### The Debye temperature of GaAs (zinc blende) as a function of share of As replaced by N

This section locates, by PET-MAD-S 1.6 calculations in UPET, the share of As replaced by N for which the Debye temperature of GaAs (zinc blende) equals 356.5 K within 10.0 K. Calculations are available only at 0, 25, 50, 75 and 100 %.

At 0 %, the first calculation yields 323.6 K. Because the first run, at the end of the range, produced a value below the target, the search continued on the only side left. The run at 25 % gave 352.7 K. The result meets the target of 356.5 K within the tolerance, ending the search after two runs.